Screening crystals of two elements for a target Debye temperature

Among 11 crystals of two elements, which one has a Debye temperature of 807.1 K, to within 20.0 K? Candidates are calculated one after the other with revPBE in the unnamed code. The known values of mean atomic mass for the candidates are given below.

| candidate | structure | mean atomic mass (u) |
|---|---|---|
| CrN | rock salt | 33.0 |
| VN | rock salt | 32.5 |
| TaN | rock salt | 97.5 |
| ScIr3 | Cu3Au type | 155.4 |
| TiN | rock salt | 30.9 |
| TaIr3 | Cu3Au type | 189.4 |
| ZrIr3 | Cu3Au type | 167.0 |
| FeIr3 | Cu3Au type | 158.1 |
| ZrN | rock salt | 52.6 |
| HfIr3 | Cu3Au type | 188.8 |
| InN | rock salt | 64.4 |

Previous calculations on crystals of two elements show a tendency for the Debye temperature to be lower when the mean atomic mass is higher. This tendency informs the choice of the next candidate.

The first candidate is ZrIr3, whose Debye temperature comes out as 383.9 K.

Being below the target, this result points to a crystal with a lower mean atomic mass. VN, whose mean atomic mass is 32.5 u, gives 812.7 K.

This is the crystal that was sought, and the search concludes here.